For Ta2VMoO8 (Cm), I want the biaxial strain in the (001) plane that puts the strain normal to the plane at 0.3 %, within 0.1 %. The runs use PET-OMat-S in UPET. My calculations cover -1, -0.5, +0.5 and +1 % and nothing else.

My first run is at +1 % and yields -0.6 %.

Because a crystal that is stretched in a plane usually gets thinner across it and the current value is too low, the next setting to try is -0.5 %. It gives 0.3 %. With this, the search is done. The result is within the tolerance, and it took two runs.